## Finding the biaxial strain in the (0001) plane that gives CoCu (P3m1) a target density

To find the biaxial strain in the (0001) plane that brings the density of CoCu (P3m1) to 8.818 g/cm³ (within 0.020 g/cm³), I ran a series of PBE calculations with GPAW 26.7.0. The settings available are -1.5, -0.75, 0, +0.75 and +1.5 %. No other values can be run.

The first run, at 0 %, gives 8.854 g/cm³.

At this point the result is too high. The physics helps here: stretching a crystal usually lowers its density. So +0.75 % is the sensible next step, and it returns 8.762 g/cm³. This is a case where the available settings are simply too coarse. The results for the neighbours 0 % and +0.75 % bracket 8.818 g/cm³, but neither is within tolerance. The nearest is 0 %, at 8.854 g/cm³. A straight-line interpolation between the two suggests about +0.29 %.